Which of 11 crystals of two elements has a maximum atomic spin moment of 2.886 μB, within 0.100 μB? We calculate the maximum atomic spin moment with LDA (VWN) in FLEUR, one candidate at a time. Before these calculations, all structures were relaxed with a different method, PBEsol.

The table below gives the density of states near the Fermi level for each candidate, taken from earlier calculations.

```
candidate            DOS within 0.2 eV of the Fermi level (states/eV per atom)
MnAs (NiAs type)                                                         0.835
FePt (R-3m)                                                              0.800
NiIr (P-3m1)                                                             1.523
TaCo2 (cubic Laves)                                                      1.544
Co3Ni2 (C2/m)                                                            1.008
MnPt (P4/mmm)                                                            0.767
TiAg (CsCl type)                                                         1.270
NbCo (WC type)                                                           1.339
Mn2S3 (R-3c)                                                             0.644
GdN (rock salt)                                                          0.063
NiPt (WC type)                                                           1.737
```

Among crystals of two elements, a higher density of states near the Fermi level has mostly gone with a smaller maximum atomic spin moment in earlier results. This guides which candidate to try next.

The search begins with TiAg, for which the maximum atomic spin moment is 0.629 μB.

The value is too low. MnPt, whose density of states near the Fermi level is lower at 0.767 states/eV per atom, comes next and gives 3.637 μB.

From a straight line through the two most recent results, the target corresponds to a density of states near the Fermi level of about 0.893 states/eV per atom. The closest remaining crystal is MnAs (0.835 states/eV per atom), with a result of 2.299 μB.

Since the result is below the target, the next candidate should have a lower density of states near the Fermi level. We choose FePt (0.800 states/eV per atom), which gives 2.832 μB.

With this result inside the tolerance, the search stops here, after four runs.